Question: at which share of As replaced by P does the volume per atom of Al4SbAs3 (Cm) reach 25.044 Å³, within 0.100 Å³? Answered with PET-OMat-S calculations in UPET 0.3.1. Only the settings 0, 33.3, 66.7 and 100 % are open for runs.

First run at 33.3 %: 24.366 Å³. This is too low, but one point gives no direction. Trying 100 %, which gives 22.900 Å³. On a straight line through the last two runs, the target falls at about 2 %. The run at 0 %, closest to that, gives 25.113 Å³. This meets the target within the tolerance, and no further runs are needed.